The share of N replaced by S at which the lattice parameter a of NbMoN2 (Imm2) reaches 2.9502 Å, within 0.0060 Å, is sought here by calculations with PBEsol in VASP. The settings considered here are restricted to 0, 6.25, 12.5 and 25 %.

At 0 %, a value of 2.8862 Å is obtained. The first calculation used the setting at one end of the range and gave a value below the target. The search was accordingly restricted to the remaining side, where 12.5 % yielded 2.9507 Å. The result is therefore sufficiently close to the target of 2.9502 Å, and no further runs were needed. An exact value of 2.9502 Å would correspond, by interpolation between the runs, to roughly 12.40 %.